### Searching crystals that contain arsenic for a crystal with a wanted minimum direct gap

Among 9 crystals that contain arsenic, we look for a minimum direct gap of 0.589 eV, allowing 0.050 eV. Candidates are calculated one after another with PBE+D3 in SIESTA 5.4.2. The geometries used here come from earlier relaxations with PBEsol. For all candidates, the mean atomic mass is known in advance:

| candidate | mean atomic mass (u) |
|---|---|
| GaIn2As2P (Imm2) | 80.0 |
| AlAs (zinc blende) | 51.0 |
| Ba2CaAs2 (Cmc2_1) | 92.9 |
| Al3Ga2SbAs4 (R3m) | 64.2 |
| Ga8AsP7 (Cm) | 53.1 |
| AlGaIn2As4 (I-4) | 78.3 |
| Al3Ga2As3P2 (Imm2) | 50.7 |
| Al3InAs2P2 (C2) | 50.9 |
| In8AsP7 (Cm) | 75.6 |

We are guided by a trend from earlier results for crystals that contain arsenic: a higher mean atomic mass mostly comes with a smaller minimum direct gap.

The first result, for In8AsP7, is 0.672 eV. The value is above the target. The next candidate should have a higher mean atomic mass. AlGaIn2As4 has 78.3 u, and it gives 0.581 eV. This is the crystal we were after, which completes the search.